Among 10 films that contain aluminium, one with a minimum direct gap of 0.81 eV, within 0.10 eV, is sought. Calculations use LDA in CP2K 2026.2, one candidate per run. Candidate mean nearest-neighbour distances from earlier calculations are tabulated below.

| candidate | crystal structure | film | mean nearest-neighbour distance (Å) |
|---|---|---|---|
| AlIn2SbP2(010) | Imm2 | 8.6 Å | 2.497 |
| Al5InO9(0001) | – | 13 Å, In at the surface | 1.835 |
| AlGaPN(11-20) | R3m | 3.5 Å | 1.924 |
| Al4Ga3In2N9(010) | – | 14 Å, In at the surface | 1.911 |
| AlB2N3(010) | Cm | 7.9 Å | 1.516 |
| Al2GaAs2P(010) | Imm2 | 11.9 Å | 2.372 |
| Sc2Al3N5(001) | – | 10 Å, Sc at the surface | 2.004 |
| Al5GaO9(0001) | – | 13 Å, Ga at the surface | 1.827 |
| AlTlSeS(11-20) | R3m | 7.3 Å | 2.504 |
| AlN(10-10) | wurtzite | 13.5 Å | 1.830 |

Guide for films that contain aluminium: a larger mean nearest-neighbour distance mostly means a smaller minimum direct gap, according to earlier results.

1. Starting with Al5GaO9(0001), the calculated minimum direct gap is 4.10 eV.
2. To bring the value down, a crystal with a larger mean nearest-neighbour distance is taken: AlIn2SbP2(010), at 2.497 Å. Its result is 0.69 eV.
3. Since the value falls short of the target, Al2GaAs2P(010) is chosen next for its smaller mean nearest-neighbour distance of 2.372 Å. Result: 1.59 eV.

The mean nearest-neighbour distance window set by the results and the search rule, 2.372 Å to 2.497 Å, contains no untried candidate, so the search ends without a match. The closest result was for AlIn2SbP2(010), which gave 0.69 eV.